I am searching for the pressure that brings the volume per atom of HgPbSeS (Pmm2) to 23.9 Å³, within 0.1 Å³. Each run is a PBEsol calculation in VASP. The settings open to me are 0, 1.5, 3, 4.5 and 6 GPa, and nothing else.

First setting tried: 0 GPa. Result: 25.3 Å³.

The current value is too high, and pressure lowers the volume per atom. That points me to 3 GPa, which came out at 23.4 Å³.

Target bracketed by 0 GPa and 3 GPa. Next run at 1.5 GPa, in between: 23.9 Å³.

Close enough to 23.9 Å³. Search done.